Data on TaAl6Cu2Mo2 (Cm): biaxial strain in the (001) plane and the resulting strain normal to the plane

At which biaxial strain in the (001) plane does the strain normal to the plane of TaAl6Cu2Mo2 (Cm) come to 1.3 %, within 0.2 %? Calculations with PBE in VASP are used to answer this. Calculations are available only at the following settings: -1.6, -0.8, +0.8 and +1.6 %.

A first calculation at -0.8 % gives 0.8 %. As the result to date is too low, and because a crystal that is stretched in a plane usually gets thinner across it, the search moves to -1.6 %. This gives 1.6 %. No setting meets the tolerance. The neighbouring settings -1.6 % and -0.8 % give results on either side of the target of 1.3 %, but neither is close enough. The nearer is -1.6 %, at 1.6 %, and linear interpolation between the two places the target at about -1.30 %.